The question here is which thickness of a film with (110) faces brings the density of states near the Fermi level of TiOs (CsCl type) to 0.608 states/eV per atom, within 0.008 states/eV per atom. We answer it with PBEsol calculations in GPAW 26.7.0. Runs are possible at 6.5, 8.7, 10.8 and 13 Å, and at no other settings.

The first run, at 10.8 Å, gives 0.625 states/eV per atom. It is too high so far, but one run alone cannot tell us which way to move. A second run at 8.7 Å gives 0.704 states/eV per atom. Moving that way took the value away from the target. On the other side, at 13 Å, the run gives 0.604 states/eV per atom. That is within the tolerance, so the search ends here after three runs.